**Searching over the pressure for a wanted lattice parameter c of Zn3SeS2 (P6_3mc)**

We look for the pressure at which Zn3SeS2 (P6_3mc) has a lattice parameter c of 18.71 Å. A result within 0.03 Å of this counts as a match. All runs use SevenNet-l3i5 in SevenNet. We cannot choose any setting we like here. The only ones we can run are 0, 2, 4, 6 and 8 GPa.

The first run, at 4 GPa, gives 18.98 Å. At this point the result is too high. Here a basic fact helps us: pressure usually shortens the lattice parameters. Following it, we choose 8 GPa for the next run and obtain 18.71 Å. We have reached 18.71 Å within the tolerance, and the search ends here.